Reaching a target longitudinal speed of sound in InP (zinc blende) by adjusting the share of In replaced by Al

We want to find the share of In replaced by Al at which InP (zinc blende) has a longitudinal speed of sound of 7.957 km/s, give or take 0.200 km/s. To find it, we run PBE calculations in CP2K 2026.2. The available settings are limited to 0, 25, 50, 75 and 100 %.

At 75 %, the first calculation yields 6.682 km/s. The result falls short of the target, but one point alone gives no direction. A second run at 50 % yields 5.834 km/s. Since the value moved away from the target, we go the other way to 100 %, which gives 7.979 km/s. This lies within the tolerance around the target of 7.957 km/s, and the search stops after three runs. By interpolation between the runs, the setting for exactly 7.957 km/s is close to 99.6 %.

For reference, here are all of these runs again, in the order they were carried out.

| share replaced (%) | longitudinal speed of sound (km/s) |
|---|---|
| 75 | 6.682 |
| 50 | 5.834 |
| 100 | 7.979 |